Finding a crystal with a given minimum direct gap among crystals that contain indium

Here is the question. Which of these 11 crystals that contain indium has a minimum direct gap of 1.440 eV, within 0.050 eV? We calculate the minimum direct gap one candidate at a time, with PBEsol in ABINIT 10.8.3. The mean atomic mass is available for all candidates. Here are the values:

```
candidate            mean atomic mass (u)
Al2GaIn5N8 (Cm)                     50.62
Al2GaInSbAs3 (Amm2)                 73.13
AlIn2As2P (I-4m2)                   72.91
Al2InSbP2 (I-4m2)                   58.75
ScGa2InO6 (P-3m1)                   39.52
Sc2GaInN4 (C2/m)                    41.31
Y2ScInN4 (R3m)                      49.20
CsRbIn2Cl6 (F-43m)                  66.07
Sc4InN5 (R-3m)                      36.47
GaIn2P3 (P3m1)                      65.38
AlGa2InP4 (I-42m)                   50.64
```

We can lean on earlier results for crystals that contain indium. In those, the minimum direct gap is mostly smaller where the mean atomic mass is higher. So we pick candidates with that in mind. First up is Sc2GaInN4, which gives 1.825 eV. Above target. We go to Y2ScInN4, with its higher mean atomic mass of 49.20 u, and get 1.435 eV. That is close enough to the target. This crystal is the one, and it took two runs to find.